TiSiC2 (P6_3mc): the biaxial strain in the (0001) plane that gives a chosen effective hole mass

This search looks for the biaxial strain in the (0001) plane that gives TiSiC2 (P6_3mc) an effective hole mass of 0.723 mₑ, within 0.020 mₑ. All runs use PBEsol in VASP. The available settings are -3, -2, -1 and 0 %. No others can be run.

Starting point: -3 %. Result: 0.320 mₑ. An extreme setting was used for the first run. The value it gave was too low. The search can only move one way from there. -2 % came next. It gave 0.394 mₑ. The change was in the right direction. A further step to -1 % gives 0.492 mₑ.

Not far enough yet. Going on to 0 % gives 0.734 mₑ. This is close enough. The search is complete after four runs. Between the runs, interpolation gives about -0.05 % for exactly 0.723 mₑ.